# The share of Mo replaced by Nb at which MoN (NiAs type) reaches a target density of states near the Fermi level

Which share of Mo replaced by Nb yields a density of states near the Fermi level of 0.348 states/eV per atom (within 0.009 states/eV per atom) for MoN (NiAs type)? We answer with v2-sregTM calculations in VASP 6.6.1. Before these calculations, r2SCAN relaxes the crystal structures. Only 0, 33.3, 50, 83.3 and 100 % are available as settings for the runs.

A first run at 50 % returns 0.435 states/eV per atom. The value is too high. A single run cannot show the direction, so a second run at 33.3 % follows and gives 0.456 states/eV per atom.

Since the step went the wrong way, we go to 83.3 % on the other side and get 0.350 states/eV per atom. The run at 83.3 % gives 0.350 states/eV per atom and meets the target.

Here are all the runs from the steps above, listed in the order in which they run.

```
share replaced (%)  DOS within 0.4 eV of the Fermi level (states/eV per atom)
50                                                                      0.435
33.3                                                                    0.456
83.3                                                                    0.350
```